To find where the density of InAlSb2 (Pmn2_1) comes to 4.75 g/cm³, within 0.01 g/cm³, we vary the biaxial strain in the (100) plane and calculate each setting with PBE in CP2K. We can compute the crystal only at -1.5, -0.75, 0, +0.75 and +1.5 %.

The first run, at +1.5 %, gives 4.70 g/cm³.

The current value is too low. It is known that stretching a crystal usually lowers its density, so the search shifts to +0.75 % and finds 4.75 g/cm³.

This result lies close enough to the target of 4.75 g/cm³, and the search ends after two runs.